Among 12 crystals with the Heusler structure, a crystal with a Debye temperature of 470.3 K, within 20.0 K, is sought. The candidates are calculated individually with PET-OMat-S in UPET.

The mean nearest-neighbour distance of each candidate is known from earlier calculations and is listed below.

| candidate | mean nearest-neighbour distance (Å) |
|---|---|
| Al2RhOs | 2.61 |
| AlFe2Si | 2.43 |
| CrAlFe2 | 2.45 |
| CuRh2Sn | 2.69 |
| Al2CoIr | 2.55 |
| TiGa2Ag | 2.79 |
| TiBeCo2 | 2.42 |
| AlNi2Ge | 2.51 |
| NbV2W | 2.71 |
| Al2NiAg | 2.64 |
| KNa2As | 3.22 |
| MnCo2Ge | 2.48 |

Previous calculations on crystals with the Heusler structure show that a lower Debye temperature is mostly found together with a larger mean nearest-neighbour distance. The next candidate is chosen with this in mind.

1. The search starts with TiBeCo2, and the result is 583.9 K.
2. Being too high, the last result points to a larger mean nearest-neighbour distance. Al2CoIr, with 2.55 Å, is calculated next and gives 426.4 K.
3. On a linear estimate from the last two results, a mean nearest-neighbour distance of roughly 2.51 Å is required. The nearest remaining candidate is AlNi2Ge, at 2.51 Å, which yields 335.2 K.
4. Against expectation, AlNi2Ge gives a value further from the target. Mean nearest-neighbour distance evidently does not decide the outcome alone, and the search proceeds. Being too low, the last result points to a smaller mean nearest-neighbour distance. AlFe2Si, with 2.43 Å, is calculated next and gives 632.4 K.
5. A linear estimate places the target at a mean nearest-neighbour distance of about 2.47 Å. The closest remaining choice, MnCo2Ge with 2.48 Å, returns 471.4 K.

This candidate satisfies the target within the tolerance, which completes the search after five runs.